The lattice parameter a of FeNi6Pt (P4/mmm) as a function of share of Ni replaced by Au

We searched for the share of Ni replaced by Au that brings the lattice parameter a of FeNi6Pt (P4/mmm) to 3.676 Å within 0.010 Å, calculating each setting with MACE-MPA-0 in MACE 0.3.16. The available runs are restricted to 0, 4.17, 8.33 and 16.67 %, and intermediate settings were not computed.

At 16.67 %, the starting point, the result is 3.781 Å. With the first run at an extreme setting giving too high a value, there was only one way to go, and 4.17 % was run next, giving 3.641 Å. By a linear estimate from the last two results the target lies near 7.3 %, so the next run was at 8.33 %, the closest available, giving 3.700 Å. The search ends without a match. The settings 4.17 % and 8.33 % are neighbours, and the target of 3.676 Å falls between their results, yet both miss the tolerance. The closest result, 3.700 Å, comes from 8.33 %. Interpolating linearly between the two suggests about 6.6 %.